Setting the mean nearest-neighbour distance of TaNb3Se8 (P2/m) by way of the biaxial strain in the (100) plane

The target for TaNb3Se8 (P2/m) is a mean nearest-neighbour distance of 2.5680 Å, within 0.0004 Å. The setting to find is the biaxial strain in the (100) plane, and r2SCAN calculations in the unnamed plane-wave code are used for it. Calculations can be done at 0, +0.5, +1 and +1.5 % and at no other setting.

The search begins at 0 %, with a result of 2.5589 Å. So far the result is too low. We know that stretching a crystal usually moves its atoms apart. That points to +0.5 %, which gives 2.5617 Å.

Drawing a straight line through the last two results gives roughly +1.62 %. The nearest setting we can use is +1.5 %, and it gives 2.5679 Å. That is within the tolerance, so the search stops here.